**Crystals that contain aluminium: selection of a crystal with a given minimum direct gap**

Among 14 crystals that contain aluminium, a crystal with a minimum direct gap of 1.010 eV ± 0.200 eV is sought. Candidates are calculated one after another using VASP at the PBE+D3 level. The geometries were taken from an earlier relaxation with PBEsol. The mean atomic mass is known for all candidates, as shown in the table.

| candidate | structure | mean atomic mass (u) |
|---|---|---|
| AlGaBP3 | Imm2 | 33.41 |
| Na3AlGeSe | Ima2 | 41.26 |
| Al2GaInSe6 | Cm | 71.23 |
| Al2B3P5 | Cm | 24.13 |
| Al3BAs4 | R3m | 48.93 |
| Al2O3 | C2/m | 20.39 |
| Na3AlSiSe | Ima2 | 33.83 |
| AlInS3 | R3c | 47.60 |
| AlBP2 | R3m | 24.93 |
| Al3InO6 | R32 | 29.18 |
| Na3AlSeC | Ima2 | 31.16 |
| Al2O3 | R3m | 20.39 |
| InAlSb2 | P3m1 | 96.33 |
| AlIn2Sb3 | Imm2 | 103.65 |

In earlier results for crystals that contain aluminium, the mean atomic mass and the minimum direct gap mostly move in opposite directions: a higher mean atomic mass goes with a smaller minimum direct gap. This trend is used in selecting the next candidate.

1. Starting with Al3InO6, a value of 3.816 eV was obtained.
2. To bring the value down, the search moved to a higher mean atomic mass: InAlSb2, with 96.33 u, gave 0.473 eV.
3. Being below the target, the result points to a lower mean atomic mass. For Al2GaInSe6 (mean atomic mass 71.23 u), the calculation gave 0.708 eV.
4. A linear estimate from the last two points places the target near a mean atomic mass of 38.97 u. The closest remaining candidate is Na3AlGeSe, at 41.26 u, which yielded 0.726 eV.
5. To bring the value up, the next pick had a lower mean atomic mass. It was Na3AlSiSe, whose mean atomic mass was 33.83 u, and the result was 0.955 eV.

This is within the tolerance of the target, so this crystal is the one sought, and the search was ended after five runs.